## Finding the shear strain between [110] and [001] that gives TiTaRu2 (P4/mmm) the wanted mean nearest-neighbour distance

I want to find the shear strain between [110] and [001] at which TiTaRu2 (P4/mmm) has a mean nearest-neighbour distance of 2.6576 Å, to within 0.0020 Å. The runs use MACE-MPA-0 in MACE 0.3.16. Runs are possible only at the following settings: 0, +1.5, +3 and +4.5 %.

The first run, at +1.5 %, gives 2.6857 Å. Too high so far. Since a single run gives no direction, a second one follows at +4.5 %, with 2.6588 Å. This lies within the tolerance of the target, so the search ends here.